For Mg3TeSeS (P3m1), the pressure that brings the mean nearest-neighbour distance to 2.5498 Å within 0.0020 Å was sought through calculations with PBE in GPAW. Results can be obtained at 0, 0.5, 1 and 2 GPa, and at no other settings.

The calculation at 0 GPa, the first of the series, gave 2.5666 Å. The result up to this point was too high. This, together with the fact that pressure usually brings the atoms closer together, led to 1 GPa being calculated next, and 2.5492 Å was obtained. This lies within the tolerance, and the search was ended after two runs. Exactly 2.5498 Å would be obtained at about 0.966 GPa, according to interpolation between the runs.